This entry searches 14 crystals of space group F-43m for a transverse speed of sound of 1.037 km/s within 0.060 km/s, calculating one candidate at a time by PET-OMat-S in UPET.

Each candidate's mean atomic mass is given below. These values are known before the search starts.

| candidate | mean atomic mass (u) |
|---|---|
| HfNi4Sn | 88.7 |
| ZrAg5 | 105.1 |
| Co5CuTe8 | 98.5 |
| LiAlCo4Se8 | 64.4 |
| GdMgCo4 | 69.5 |
| CdAu5 | 182.9 |
| AlMo4Se8 | 80.2 |
| NiCuRh4S8 | 56.5 |
| Ti2CoSi | 45.7 |
| CaTiCuH6 | 17.5 |
| TiCoNiMo | 65.4 |
| TiCo4Mo | 63.3 |
| Mn2CoSi | 49.2 |
| KNbCdWO6 | 52.4 |

The choice is guided by a trend seen earlier for crystals of space group F-43m. Where the mean atomic mass is higher, the transverse speed of sound is mostly lower. I start with Mn2CoSi and obtain 3.960 km/s. Too high. I therefore pick CdAu5, whose mean atomic mass is higher at 182.9 u, and obtain 1.066 km/s. So this is the crystal the search was meant to find.